# Finding the biaxial strain in the (0001) plane that gives SiC (wurtzite) a chosen maximum zone-centre phonon frequency without LO shift

The task: find the biaxial strain in the (0001) plane at which SiC (wurtzite) has a maximum zone-centre phonon frequency without LO shift of 854.83 cm⁻¹, within 10.00 cm⁻¹. We calculate with non-SCC DFTB in DFTB+. We treat the settings as a discrete list: -1.5, -0.75, 0, +0.75 and +1.5 %. A run at any value outside this list is not possible.

We start with 0 % and obtain 784.55 cm⁻¹. The value lies below the target. A single run gives no direction, so we add a second run at -1.5 %, which gives 881.25 cm⁻¹. The last two runs, joined by a straight line, put the target at about -1.09 %. We take -0.75 % as the nearest setting and find 827.73 cm⁻¹. Settings -1.5 % and -0.75 % are neighbours, and their results bracket 854.83 cm⁻¹. Neither result is close enough. We report -1.5 % as the closest, at 881.25 cm⁻¹, and a linear interpolation puts the target near -1.13 %.